## Determination of the pressure required for a target change in volume per atom in Ga2B2AsN3 (Pmm2)

For Ga2B2AsN3 (Pmm2), the pressure required to bring the change in volume per atom to −12.433 %, within 0.400 %, was established by a series of rev-vdW-DF2 calculations with VASP 6.6.1. Only the settings 2, 4, 6 and 8 GPa could be sampled in the calculations.

A first run at 2 GPa gave −5.695 %. The first run sat at the edge of the available settings and exceeded the target. The search therefore moved inward to 4 GPa, where the result was −9.496 %. From a straight line through the two most recent points, the target is expected at about 5.5 GPa. The run at 6 GPa, the nearest available setting, yielded −12.328 %. With this value, the target is reproduced within the tolerance, and the search was terminated.